Which thickness of a film with (11-20) faces brings the surface energy of MgSiN2 (P3m1) to 1.193 J/m², within 0.020 J/m²? Calculations with SevenNet-0 in SevenNet can answer this. The available settings are limited to 4.7, 6.2, 7.8 and 9.3 Å, so the answer has to be taken from among these.

At 7.8 Å, the calculation gives 0.949 J/m². Too low, but with only one run the direction is unknown. A run at 4.7 Å gave 1.202 J/m². This meets the target within the tolerance. The search is complete after two runs.